Using PBEsol in VASP 6.6.1, we searched for the strain along the line at right angles to a shortest lattice vector under uniaxial stress at which the minimum direct gap of ZrHfO4 (single layer) came to 4.58 eV, within 0.01 eV. The only settings at which runs could be carried out were -1, 0, +1 and +2 %.

The first setting tried was 0 %, and the result was 4.70 eV.

The value was above the target. Since one run could not show the direction, a second run was made at -1 %, which gave 4.71 eV.

The change moved away from the target, so I went to the other side, to +1 %. It gave 4.65 eV.

The direction was right but the step was too small. A run further on, at +2 %, gave 4.58 eV.

This was within the tolerance of the target, so the search ended.

For reference, the runs from this section were collected in the following table in the order they were made.

<table>
<tr><th>strain (%)</th><th>minimum direct gap (eV)</th></tr>
<tr><td>0</td><td>4.70</td></tr>
<tr><td>-1</td><td>4.71</td></tr>
<tr><td>1</td><td>4.65</td></tr>
<tr><td>2</td><td>4.58</td></tr>
</table>